GaSb (zinc blende): which biaxial strain in the (001) plane gives a minimum direct gap of 0.469 eV, to within 0.010 eV? Calculations with r2SCAN in VASP should answer this. Only -2, -1, 0 and +1 % can be run, and nothing else is available.

The first calculation, at 0 %, comes out at 0.380 eV. Too low so far, and one run does not show which way to move. Second run at −2 %: 0.472 eV. Inside the tolerance, so search finished. Total: two runs. For exactly 0.469 eV, interpolation between the runs gives a setting of about −1.93 %.